Finding the biaxial strain in the (100) plane at which AlGa3O6 (Cm) attains a chosen volume per atom

The aim here is to find at which biaxial strain in the (100) plane the volume per atom of AlGa3O6 (Cm) comes to 10.575 Å³, within 0.009 Å³. I answer this with PBE calculations in VASP 6.6.1. Calculations can be carried out only at the following settings: -0.5, 0, +0.5 and +1 %.

The initial calculation at 0 % resulted in 10.599 Å³. It is known that stretching a crystal usually gives it more volume. As my value so far was too high, I moved to −0.5 %, where the calculation gave 10.553 Å³. No available setting reached the target. The neighbouring settings −0.5 % and 0 % gave results on either side of 10.575 Å³, but neither fell within the tolerance. The closer of the two was −0.5 %, with 10.553 Å³, and a linear interpolation between them places the target at about −0.26 %.